Setting the mean nearest-neighbour distance of PtSnS4 (P3m1) by variation of biaxial strain in the (0001) plane

The biaxial strain in the (0001) plane giving a mean nearest-neighbour distance of 2.465 Å ± 0.001 Å for PtSnS4 (P3m1) is sought. Runs are made with LDA in GPAW 26.7.0. Calculations can be carried out at -0.8, 0, +0.8 and +1.6 % and at no other settings.

A first run at -0.8 % gives 2.451 Å. Result so far: too low. It is known that stretching a crystal usually moves its atoms apart. Accordingly, +0.8 % was run next and gave 2.465 Å. The target of 2.465 Å is met at +0.8 % (2.465 Å). Total: two runs.